Here we search for the pressure that brings the volume per atom of TaVS5 (I4mm) to 29.6 Å³ within 0.1 Å³, using PET-OMAD-S in UPET. Only 0, 1, 2 and 3 GPa can be chosen as settings for a run.

Our first calculation is at 0 GPa. It gives 30.8 Å³. The current value is too high, and since pressure lowers the volume per atom, we choose 1 GPa for the next run. It yields 30.2 Å³. A straight line through the last two runs reaches the target at about 2.0 GPa. The nearest setting available is 2 GPa, and it gives 29.5 Å³. Since this lies within the tolerance, we stop here.